For TiO2 (I4_1/amd), which pressure brings the mean nearest-neighbour distance to 1.9139 Å? We accept a result within 0.0007 Å. Calculations are done with Buckingham, using LAMMPS. The available settings are 0, 1.5, 3 and 4.5 GPa. No other values can be run.

The first run is at 1.5 GPa. It gives 1.9226 Å.

The current result is too high. We know that pressure usually brings the atoms closer together. So we move to 4.5 GPa. The result there is 1.9139 Å. This meets the target of 1.9139 Å. The search took two runs.